## A screen of crystals of four elements for a chosen density

This search looks among 9 crystals of four elements for one whose density equals 8.277 g/cm³, within 0.200 g/cm³. Candidates are calculated one after the other with MACE-MPA-0 in MACE. The search is guided by the mean atomic mass, which is known for each candidate and listed here.

| candidate | mean atomic mass (u) |
|---|---|
| Ti2TaNbO8 (Immm) | 41.5 |
| HfTeH2O6 (R-3) | 40.4 |
| NbSnPb2Se6 (P4/mmm) | 110.0 |
| ZnGa4CdO8 (C2/m) | 41.8 |
| TaWMo2P4 (Pmm2) | 85.1 |
| Ni2Pt2MoSi4 (P3m1) | 79.5 |
| ZrHfNb2W2 (Pmma) | 137.2 |
| Zn2Cd2SeS3 (Amm2) | 66.3 |
| SiGe2SnO8 (C2/m) | 35.0 |

Earlier results for crystals of four elements show that those with a higher mean atomic mass mostly have a higher density. The next candidate is chosen with this in mind.

The search begins with ZrHfNb2W2, which gives 11.819 g/cm³.

The result is above the target. The search therefore moves to a crystal with a lower mean atomic mass, Ni2Pt2MoSi4 (79.5 u), which gives 8.750 g/cm³.

By a straight line through the two latest results, the target lies near a mean atomic mass of 70.6 u. So next is Zn2Cd2SeS3, at 66.3 u: 4.601 g/cm³.

At this point the workflow stops. The rule used to choose candidates, together with the results gathered, places the wanted mean atomic mass between 66.3 u and 79.5 u. None of the candidates not yet computed has a value in that interval, so no further run is started. The nearest result was that of Ni2Pt2MoSi4, 8.750 g/cm³.